Here we're looking for the biaxial strain in the (0001) plane that gives GaAlP2 (P3m1) a density of 3.105 g/cm³, within 0.010 g/cm³. The calculations are done with PBE in VASP 6.6.1. The runs are limited to -2, -1, 0, +1 and +2 %, with nothing in between.

Our first run is at 0 %, and it comes out at 3.157 g/cm³.

We know that stretching a crystal usually lowers its density. With the current value too high, the sensible next step is +1 %, and that gives 3.107 g/cm³. That lands inside the tolerance around the target of 3.105 g/cm³, so we stop.